Calculations with PBE, run in VASP 6.6.1, are used to locate the strain along [001] under uniaxial stress at which the volume per atom of TaNO (P2_1/c) comes to 10.868 Å³, with a tolerance of 0.010 Å³. Calculations are available at -3.6, -2.4, -1.2 and 0 % and at no other settings.

The first run, at 0 %, gives 10.892 Å³. So far the result is too high. It is known that stretching a crystal usually gives it more volume, and this points the search toward -1.2 %. The value there is 10.823 Å³. For the target of 10.868 Å³, the search ends without a match. The adjacent settings -1.2 % and 0 % fall on either side of it, neither within the tolerance. Closest is 0 %, at 10.892 Å³, and a straight line between the two results meets the target near -0.4 %.